# Finding a crystal with a wanted mean nearest-neighbour distance among crystals of three elements

The question is which of 12 crystals of three elements reaches a mean nearest-neighbour distance of 2.69 Å, with a tolerance of 0.03 Å. B3LYP calculations in the unnamed plane-wave code test one candidate at a time.

The known mean atomic masses of the candidates are listed below.

| candidate | mean atomic mass (u) |
|---|---|
| LiGaS2 (I-42d) | 35.20 |
| LuSiO (R-3m) | 73.02 |
| AlAgS2 (P3m1) | 49.74 |
| ScAgO2 (R-3m) | 46.21 |
| AgGaS2 (P3m1) | 60.43 |
| LiAlS2 (I-42d) | 24.51 |
| InAuTe2 (I-42d) | 141.75 |
| ScAuO2 (R-3m) | 68.48 |
| AlAuTe2 (I-42d) | 119.79 |
| LiScO2 (R-3m) | 20.97 |
| CuScO2 (R-3m) | 35.12 |
| ScAgS2 (P3m1) | 54.24 |

For crystals of three elements, earlier results show that the mean nearest-neighbour distance is mostly larger when the mean atomic mass is higher, so the next candidate is chosen with that in mind.

1. The first candidate is AlAgS2, and its mean nearest-neighbour distance comes out as 2.44 Å.
2. Since the value is too low, LuSiO follows, with its higher mean atomic mass of 73.02 u. The result is 2.28 Å.
3. LuSiO goes the wrong way, which shows that mean atomic mass is not all that matters. The search continues from here. Since the value is too low, AlAuTe2 follows, with its higher mean atomic mass of 119.79 u. The result is 2.71 Å.

It is therefore the crystal that was sought, and no further candidates need checking.